Which of these 14 crystals of space group I-42m reaches a formation energy of -1.3642 eV/atom, within 0.1000 eV/atom? Candidates are calculated singly with PBEsol in VASP. Below, volume per atom for each candidate, taken from earlier calculations.

```
candidate    volume per atom (Å³)
CoCu2GeTe4                  25.23
KNa2SbS4                    24.31
BaNa2SiTe4                  33.88
CsAg2SbTe4                  36.01
KScRu2O6                    11.20
MnAg2GeTe4                  24.55
Rb3NbO8                     16.50
Mg2AlAgSe4                  25.10
BeCd3O4                     13.16
NiSi3P4                     17.25
La2CrO6                     15.45
AlGaIn10N12                 14.65
LaAl2SbO6                   10.58
InB3P4                      14.31
```

For crystals of space group I-42m, earlier results show that those with a larger volume per atom mostly have a higher formation energy, so the choice follows volume per atom. The first candidate is NiSi3P4, with a formation energy of -0.2835 eV/atom. The result is above the target, so we move to a smaller volume per atom and take LaAl2SbO6, at 10.58 Å³. Result: -2.7628 eV/atom. By a straight line through the last two points, the target needs a volume per atom near 14.34 Å³. InB3P4, with 14.31 Å³, is closest among the rest and yields -0.0885 eV/atom. Linear estimate from the last two results: a volume per atom of about 12.53 Å³. The closest remaining candidate is BeCd3O4, at 13.16 Å³. It gives -1.4141 eV/atom. This crystal meets the tolerance and ends the search.